Out of 14 crystals that contain titanium, which one has a minimum direct gap of 0.4 eV, within 0.1 eV? We calculate minimum direct gap one candidate at a time with vdW-DF-cx in SIESTA. Earlier calculations give us the formation energy for each candidate, listed here:

<table>
<tr><th>candidate</th><th>formation energy (eV/atom)</th></tr>
<tr><td>ZrTiPb2O6 (R3m)</td><td>-2.6444</td></tr>
<tr><td>TiHgCl2O2 (Pmm2)</td><td>-1.8301</td></tr>
<tr><td>TiCdCl2O2 (Pmm2)</td><td>-2.0568</td></tr>
<tr><td>TiZnCu2Se4 (I-42m)</td><td>-0.4949</td></tr>
<tr><td>TiSiC2 (P-4m2)</td><td>-0.1482</td></tr>
<tr><td>TiZnCu2S4 (I-42m)</td><td>-0.9054</td></tr>
<tr><td>TiO2 (P4_2/nmc)</td><td>-3.2417</td></tr>
<tr><td>RbTiCuN2 (P-4m2)</td><td>-0.8494</td></tr>
<tr><td>Rb2Ti2Au2PN3 (Fmm2)</td><td>-0.5699</td></tr>
<tr><td>TiO2 (P2_1/c)</td><td>-3.3240</td></tr>
<tr><td>ZrTiPb2O6 (I4mm)</td><td>-2.7151</td></tr>
<tr><td>TiO2 (fluorite)</td><td>-3.1104</td></tr>
<tr><td>LiTiAlPd (F-43m)</td><td>-0.5546</td></tr>
<tr><td>TiNiP2S6 (C2)</td><td>-0.6246</td></tr>
</table>

In crystals that contain titanium, the trend from earlier results is that the minimum direct gap is mostly smaller where the formation energy is higher. We'll let that guide the choice.

Starting with TiZnCu2Se4, the result is 0.6 eV. Too high. Next is TiSiC2, whose formation energy is higher at -0.1482 eV/atom, and it gives 0.3 eV. So the search stops here: this crystal is the one, found after two runs.